Screening crystals of space group R3 for a given density

This section searches 9 crystals of space group R3 for a density of 7.7 g/cm³, with a tolerance of 0.1 g/cm³. The density of each candidate is computed in turn with VASP at the LDA level.

The mean atomic mass of each candidate is already known and is listed below.

\begin{tabular}{lr}
\hline
candidate & mean atomic mass (u) \\
\hline
LaScAlBiO6 & 52 \\
Zn4CdCuO6 & 44 \\
Mg2TiGeO6 & 27 \\
Mg2ZrGeO6 & 31 \\
Ni3RuSi3Ge & 54 \\
YIn3O6 & 53 \\
MgCdSn2O6 & 47 \\
Mg2HfGeO6 & 40 \\
Fe3RuPb4 & 137 \\
\hline
\end{tabular}

For crystals of space group R3, earlier results indicate that the density is mostly higher when the mean atomic mass is higher. This rule guided the next choice. The search begins with Fe3RuPb4, which gives 12.9 g/cm³. Since the value is too high, the next candidate should have a lower mean atomic mass. Ni3RuSi3Ge (54 u) is chosen and gives 7.7 g/cm³. With this result the search is complete: this crystal is the one required.